We ask at which biaxial strain in the (110) plane the in-plane stress of Ba2ZrRuO6 (P4/mmm) reaches −4.01 GPa, within 0.50 GPa, and answer with r2SCAN calculations in the unnamed plane-wave code. Runs are available at -1.5, -0.75, +0.75 and +1.5 % and at no other setting.

A first calculation at +0.75 % gives 2.34 GPa.
It is known that more stretching needs more tensile stress. As the present result is too high, the search continues with −1.5 % and finds −5.10 GPa.
The target lies between the results at −1.5 % and +0.75 %, so we run at −0.75 %, between them. It gives −2.48 GPa.
Between −1.5 % and −0.75 %, two adjacent settings, the result passes through −4.01 GPa. Neither setting comes within the tolerance, and the search ends here. −1.5 % lies closest with −5.10 GPa. A straight line through both results meets the target at about −1.19 %.